Question: at which biaxial strain in its plane does the electron affinity of PbIF (single layer) reach 4.304 eV, within 0.010 eV? Calculations with vdW-DF-cx in SIESTA answer it. Runs are possible only at the following settings: -1.5, -0.75, 0, +0.75 and +1.5 %.

First run: 0 %, giving 4.250 eV. The value is below the target, but one run cannot show the direction. At +1.5 % the result is 4.347 eV. A straight line through the last two runs reaches the target at about +0.84 %. The nearest available setting is +0.75 %, which gives 4.300 eV. This lies within the tolerance of the target, so no further run is needed. Total: three runs.